The band gap of SiPbC2 (P3m1) depends on the biaxial strain in the (10-10) plane. Target: 1.18 eV, tolerance 0.01 eV. Each run is a G0W0@PBE calculation in VASP. All geometries come from a prior relaxation with PBE. The calculations cover -1.5, -1, -0.5 and 0 %. No other settings are available.

First run, at 0 %: 1.11 eV. The first run used a setting at the end of the range. Its result was too low. Only settings on one side remain. The next run uses −0.5 %. It gives 1.18 eV. The result is close enough to 1.18 eV. The search ends here, after two runs.